**Looking for the right bulk modulus among crystals that contain cadmium**

Which of 8 crystals that contain cadmium has a bulk modulus of 66.28 GPa, within 1.00 GPa? Calculations with Stillinger-Weber in LAMMPS, one candidate at a time, can find out. Earlier calculations already give the mean nearest-neighbour distance of each candidate, as the table shows.

```
candidate          mean nearest-neighbour distance (Å)
Cd6Te2Se3S (Cm)                                  2.617
Cd3Hg3TeS5 (P3m1)                                2.549
Cd2HgTe2Se (Imm2)                                2.723
Zn5Cd5Se8S2 (Cm)                                 2.474
Zn3Cd2Se2S3 (Cm)                                 2.412
Zn5Cd3S8 (P3m1)                                  2.373
ZnCd2Hg3Te6 (P1)                                 2.736
Zn6CdHgS8 (P3m1)                                 2.362
```

Earlier results for crystals that contain cadmium show that those with a larger mean nearest-neighbour distance mostly have a lower bulk modulus, which helps guide the choice.

Starting with Cd2HgTe2Se, the calculation gives 45.53 GPa.

Since the value is below the target, Cd3Hg3TeS5 follows, its mean nearest-neighbour distance of 2.549 Å being smaller. It returns 61.73 GPa.

By a linear estimate from the last two results, the target lies near a mean nearest-neighbour distance of 2.500 Å. The closest remaining candidate is Zn5Cd5Se8S2, at 2.474 Å, which yields 63.43 GPa.

To bring the value up, a crystal with a smaller mean nearest-neighbour distance is chosen: Zn3Cd2Se2S3, at 2.412 Å. It gives 70.30 GPa.

In the end, no crystal turned up. Between 2.412 Å and 2.474 Å is where the mean nearest-neighbour distance of the sought crystal ought to fall, according to both the rule behind the search and the values obtained so far, but every candidate not yet tried lies outside that band. The best near miss was Zn5Cd5Se8S2, at 63.43 GPa.